For HfV4C3 (P6_3/mmc), we seek the strain along [0001] under uniaxial stress at which the transverse strain comes to 0.21 % within 0.04 %, using r2SCAN calculations in VASP. Calculations are available only at -2, -1, +1 and +2 %, so the answer must be chosen from these settings.

In the first run, at +2 %, the value obtained is −0.39 %.

The value so far is too low. Since a crystal that is stretched in one direction usually shrinks across it, the next run uses +1 %, which gives −0.20 %.

From a linear estimate based on the last two runs, the target should lie near −1.2 %. The run at −1 %, the nearest available setting, gives 0.23 %.

This agrees with the target of 0.21 % within the tolerance, so the search ends after three runs.